# Selecting from crystals of space group I4/mmm that contain arsenic by net spin moment per atom

The task: find one of 13 crystals of space group I4/mmm that contain arsenic whose net spin moment per atom is 0.695 μB, within 0.050 μB. We calculate candidates one by one with PBE in VASP 6.6.1. Here is the mean nearest-neighbour distance of each candidate, as known from earlier calculations.

```
candidate,mean nearest-neighbour distance (Å)
LaCo2As2,2.5211
BaMnBiAs,2.9673
CaCo2As2,2.4958
Ba2Ti2Co2As4O,2.5099
NdPd2As2,2.6907
EuNi2As2,2.5385
SrMnBiAs,2.9173
BaFe2As2,2.5635
BaCo2As2,2.5499
SrCo2As2,2.5199
EuCo2As2,2.5046
LaMnBiAs,2.8707
EuFe2As2,2.4871
```

Earlier data on crystals of space group I4/mmm that contain arsenic show a trend. Those with a larger mean nearest-neighbour distance mostly have a smaller net spin moment per atom. We let this trend guide the search.

We start with SrMnBiAs. The result is 0.000 μB.

Below the target. Next comes NdPd2As2, with a smaller mean nearest-neighbour distance of 2.6907 Å. It gives 0.677 μB.

This is the crystal we are looking for, so the search ends.